Which of these 12 crystals of space group R-3m that contain oxygen has an isotopically pure lattice thermal conductivity at 300 K of 15.63 W/(m K), to within 1.00 W/(m K)? To find out, we calculate the isotopically pure lattice thermal conductivity at 300 K for one candidate at a time, using PBEsol in Quantum ESPRESSO 7.5.

The table below lists the Debye temperature of each candidate, known from earlier calculations.

| candidate | elastic Debye temperature (K) |
|---|---|
| KLaO2 | 356.16 |
| CaMgO2 | 727.92 |
| NaRhO2 | 507.72 |
| RbTlO2 | 251.20 |
| LiAlO2 | 922.12 |
| NaScO2 | 670.20 |
| Al2CO | 937.75 |
| YOF | 505.47 |
| CuRhO2 | 378.68 |
| CuScO2 | 458.96 |
| LaCuO2 | 284.80 |
| NaTlO2 | 319.98 |

Among crystals of space group R-3m that contain oxygen, a higher Debye temperature mostly goes together with a higher isotopically pure lattice thermal conductivity at 300 K, as earlier results show. This gives us a useful hint for choosing the next candidate. First we take LiAlO2, for which the isotopically pure lattice thermal conductivity at 300 K is 23.84 W/(m K). The result is above the target. Moving to a lower Debye temperature leads to CaMgO2, whose Debye temperature is 727.92 K. The calculation gives 15.53 W/(m K). Because this result is within the tolerance, this crystal is the one we were looking for.